Among 13 crystals of space group R3m, a crystal with a volume per atom of 10.710 Å³, to within 0.600 Å³, was sought. Candidates were calculated one after another with LDA, using VASP 6.6.1.

The table below gives the known mean atomic mass of each candidate.

```
candidate   mean atomic mass (u)
Nb3Co7Mo3                  75.32
ZrHf2Ti2N5                 61.40
Ga5AsN4                    47.96
BaCaPt3O8                  68.51
LaYCF                      64.71
Si4PbC5                    37.96
Fe3Co2Pd2                  71.18
GeSnTe2                   111.63
La2CeIr9                  178.99
GaAlP2                     39.66
ScZnGaO4                   34.87
Ga2TeSe                    86.50
NiPtS2                     79.47
```

The choice of candidates was guided by earlier results for crystals of space group R3m, in which the volume per atom was mostly larger where the mean atomic mass was higher.

BaCaPt3O8 was calculated first, and its volume per atom was found to be 13.944 Å³. Being too high, the result led to the choice of Ga5AsN4, a crystal with a lower mean atomic mass of 47.96 u, which yielded 12.828 Å³. As the value exceeded the target, the next candidate was ScZnGaO4, whose mean atomic mass was lower at 34.87 u. The result was 10.946 Å³. This crystal satisfied the requirement of 10.710 Å³, and the search closed after three runs.